Following the lattice parameter c of CdCu2SnSe4 (I-42m) as the share of Se replaced by S changes, up to the target value

For CdCu2SnSe4 (I-42m), where does the lattice parameter c hit 10.819 Å, to within 0.030 Å, as we vary the share of Se replaced by S? We find out with PBEsol in the unnamed plane-wave code. Keep in mind, though, that runs are possible at 0, 25, 50, 75 and 100 % and nowhere in between.

Our opening run at 25 % yields 11.259 Å. That is too high, and from a single run we can't tell which way to move, so the second run goes at 50 %. It gives 11.136 Å. The step was in the right direction but too small. At 75 %, further on, we get 10.977 Å. Drawing a straight line through the last two points puts the target near 100 %, so we go to 100 %, the closest available setting, and get 10.829 Å. That is close enough, and with four runs made the search is finished.

The following table lists each of these runs, from the first one to the last.

| share replaced (%) | c (Å) |
|---|---|
| 25 | 11.259 |
| 50 | 11.136 |
| 75 | 10.977 |
| 100 | 10.829 |